This entry seeks a crystal with a bulk modulus of 66.86 GPa, within 3.00 GPa, among 14 crystals that contain tin. Each candidate is calculated in turn with vdW-DF-C09, using SIESTA.

The volume per atom of each candidate is known from earlier calculations and is listed below.

| candidate | structure | volume per atom (Å³) |
|---|---|---|
| SrInSn | P6_3/mmc | 30.619 |
| Si2GeSn | P-4m2 | 24.698 |
| Li2ZnSnS4 | I-42m | 21.118 |
| ReSnS4 | P-6m2 | 19.369 |
| MoSnS4 | P-6m2 | 19.508 |
| NbSn3S8 | P-3m1 | 21.865 |
| MgSnN2 | P3m1 | 14.485 |
| ZrSnTe4 | P-3m1 | 30.673 |
| SnSb | rock salt | 28.998 |
| CaSn3Se2S2 | P4/mmm | 25.603 |
| CaSn3Se4 | Pm-3m | 27.108 |
| SnNF | half-Heusler | 12.365 |
| ZrSnSe4 | P-3m1 | 25.381 |
| SiSn | zinc blende | 27.637 |

Within crystals that contain tin, earlier work shows that a lower bulk modulus is mostly found together with a larger volume per atom, and candidates are chosen accordingly.

Starting with CaSn3Se4, one obtains 54.68 GPa. With the result below the target, Si2GeSn follows, having a volume per atom of 24.698 Å³, which is smaller. Its result is 66.96 GPa. That result is within the tolerance, and this crystal is therefore the one sought.